Target: a minimum direct gap of 3.342 eV for AlB3N4 (P-43m), within 0.010 eV. To get there, the shear strain between [110] and [001] is changed and each run is calculated in Quantum ESPRESSO with PBEsol. The available settings are 0, +1.12, +2.25 and +3.38 %, and no others can be run.

The first setting tried is 0 %, which gives 3.474 eV. Too high on the first run, which already used an extreme setting. The remaining choices all lie on one side. Trying +2.25 %: 3.346 eV. That is within the tolerance of the target, so the search stops here.